We seek the thickness of a film with (010) faces at which the net spin moment per atom of FeCo (Cmmm) reaches 2.204 μB within 0.006 μB, using calculations with PBEsol in GPAW. The accessible settings are limited to 4, 8, 12 and 15.9 Å.

At 8 Å, the first run yields 2.234 μB. This exceeds the target, and a single point does not show which way to move. A run at 4 Å gives 2.301 μB. Since the last step went the wrong way, 15.9 Å, on the other side, comes next and gives 2.190 μB. With the target between the values at 8 Å and 15.9 Å, the next run is at the intermediate setting 12 Å. It gives 2.204 μB. This meets the target within tolerance, which ends the search.